### Search over biaxial strain in the (001) plane for a chosen maximum zone-centre phonon frequency without LO shift of NiSi3P4 (I-42m)

We want the biaxial strain in the (001) plane at which NiSi3P4 (I-42m) has a maximum zone-centre phonon frequency without LO shift of 504.8 cm⁻¹, to within 2.0 cm⁻¹. To find it we run PBEsol in VASP at several settings. Only -1, 0, +1 and +2 % are available as settings for a run.

Our first setting is 0 %. It gives 499.7 cm⁻¹. Too low, but one point says nothing about the direction. A second run at +1 % gives 491.7 cm⁻¹. The linear estimate from the two latest results is about −0.6 %. At −1 %, the nearest available setting, the result is 507.6 cm⁻¹. Between the neighbouring settings −1 % and 0 % the result passes through 504.8 cm⁻¹, but neither run lands within the tolerance. The nearest is −1 % with 507.6 cm⁻¹. A straight line between the two results puts the crossing at about −0.6 %. No setting is found.